The question here is the strain along [110] under uniaxial stress at which LiVO2 (I4_1/amd) attains a density of 4.247 g/cm³, within 0.004 g/cm³, and it is answered by calculations with PBE in VASP. Runs could be performed at -2.4, -1.2, 0, +1.2 and +2.4 % and at no other settings.

The search begins at 0 %, which gives 4.237 g/cm³. The value so far was too low. Since stretching a crystal usually lowers its density, the next run moved to -2.4 %, which gave 4.276 g/cm³. The target lies between the results at -2.4 % and 0 %, so the next run is at -1.2 %, between the two. It gives 4.258 g/cm³. Between -1.2 % and 0 %, which are neighbours among the available settings, the target of 4.247 g/cm³ is crossed, yet both results miss the tolerance. Of these, 0 % comes closest at 4.237 g/cm³. Linear interpolation places the target near -0.6 %.

All of the runs just described appear in the table below, arranged in the order they were performed.

```
strain (%),density (g/cm³)
0,4.237
-2.4,4.276
-1.2,4.258
```